This page tracks a search: what biaxial strain in the (100) plane brings the volume per atom of Ti2VC3 (Immm) to 9.472 Å³, to within 0.010 Å³? The calculations use PBEsol in VASP 6.6.1. We can run the calculations only at -1, -0.5, 0, +0.5 and +1 %.

At -1 %, the first calculation yields 9.338 Å³.

With the value too low, we turn to -0.5 %, because stretching a crystal usually gives it more volume. This run gives 9.405 Å³.

A straight line through the last two runs reaches the target at about 0.00 %. The nearest available setting is 0 %, which gives 9.475 Å³.

The result falls within the tolerance, and we stop after three runs.